The pressure at which TaCu3As2I2 (Cmm2) reaches a given density

We seek the pressure at which TaCu3As2I2 (Cmm2) has a density of 6.947 g/cm³, to within 0.050 g/cm³, and determine it with PBEsol calculations in GPAW. We are restricted to the settings 0, 1.5, 3 and 6 GPa, since these are the only ones for which calculations can be run.

A first calculation at 0 GPa yields 6.680 g/cm³. The value so far is too low. Since pressure raises the density, the next setting lies on the side that corrects this, and it is 3 GPa. It gives 7.235 g/cm³. The last two runs, joined by a straight line, point to roughly 1.4 GPa. At 1.5 GPa, the nearest available setting, the result is 6.980 g/cm³. This lies within the tolerance of the target, so the search ends after three runs.